We ask at which thickness of a film with (0001) faces the minimum direct gap of SiO2 (P3_221) reaches 3.836 eV, within 0.010 eV, and answer this with calculations using PBEsol in Quantum ESPRESSO. Runs are available at 5.5, 9.1, 12.7 and 16.4 Å and at no other settings.

We begin at 16.4 Å and obtain 3.868 eV. With the first run at the edge of the range and its value too high, every remaining candidate lies on one side. The search turns to 12.7 Å and obtains 3.833 eV. This is within the tolerance of the target value, so the search ends.